Selection among crystals that contain scandium by effective hole mass

Calculations with mBJ in VASP are carried out on 11 crystals that contain scandium, one at a time, to find one with an effective hole mass of 2.340 mₑ, within 0.100 mₑ. Prior to these calculations, all structures were relaxed with PBEsol. The band gap of each candidate is known from earlier calculations and is listed below.

```
candidate,structure,band gap (eV)
YScAlN3,Imm2,1.5
Sc2TaNbO8,Immm,3.2
YSc2AlN4,I4/mmm,1.3
YScAl2N4,P2/m,1.6
ScTaSi2O8,I-4m2,5.1
ScNbGe2O8,I-4m2,4.1
YSc2AlN4,P2/m,1.2
ScAgSe2,R3m,1.4
Sc2AsPO8,I-4m2,5.3
ScAlInN3,C2/m,2.8
YSc2Al3N6,P2/m,1.7
```

The selection of candidates is guided by earlier results for crystals that contain scandium, in which a larger band gap mostly goes with a larger effective hole mass.

Sc2AsPO8 is taken as the first candidate. The calculated effective hole mass is 4.029 mₑ. Being above the target, this result points to a crystal with a smaller band gap. Sc2TaNbO8, whose band gap is 3.2 eV, gives 2.304 mₑ. The value agrees with the target of 2.340 mₑ within the tolerance, so this crystal is the one being looked for.